### ZnHgS2 (Cm): lattice parameter a against share of Hg replaced by Cd

Aim: find the share of Hg replaced by Cd at which ZnHgS2 (Cm) has a lattice parameter a of 6.9810 Å (tolerance 0.0010 Å). Method: PET-OMat-S, run in UPET 0.3.1. The available settings are 0, 33.3, 66.7 and 100 %. No runs are possible between or beyond them.

Run 1, at 0 %, gives 6.9878 Å. An end setting was used first and its value is too high. Only one side is left to search, and 33.3 % comes next, with 6.9804 Å. Inside the tolerance, so search finished. Total: two runs.